# Looking for a target band gap among crystals of two elements

This search goes through 11 crystals of two elements to find one with a band gap of 1.777 eV, within 0.100 eV. The band gap is calculated for one candidate at a time, using LDA (VWN) in FLEUR MaX-R8.1. Before these calculations, all structures were relaxed with LDA.

We already have the mean atomic mass for each candidate, so we list it here:

```
candidate    structure  mean atomic mass (u)
Li2O             Pn-3m                    10
MnHg         CsCl type                   128
MnPd         CsCl type                    81
TiN          rock salt                    31
BP         zinc blende                    21
YPb3        Cu3Au type                   178
HfO2          P4_2/mnm                    70
MgCu2      cubic Laves                    50
SnO2          P4_2/mnm                    50
TiO2          fluorite                    27
YSn3        Cu3Au type                   111
```

Earlier results for crystals of two elements show that those with a higher mean atomic mass mostly have a smaller band gap. We use that to pick the next candidate.

1. The first candidate is MgCu2, and its band gap comes out as 0.000 eV.
2. To bring the value up, we choose a crystal with a lower mean atomic mass, namely Li2O (10 u). The result is 2.842 eV.
3. Drawing a straight line through the last two points, the target should be near a mean atomic mass of 25 u. We take TiO2 (27 u), the nearest one left, and get 1.044 eV.
4. A straight line through the last two results puts the target at a mean atomic mass of about 20 u. Of the candidates left, BP comes nearest (21 u), and it gives 1.147 eV.

The search ends here. From the numbers so far and the rule guiding the search, the crystal we want needs a mean atomic mass somewhere between 10 u and 21 u. None of the candidates still untested falls in that range, so we are stopping. The best we saw was BP, with 1.147 eV.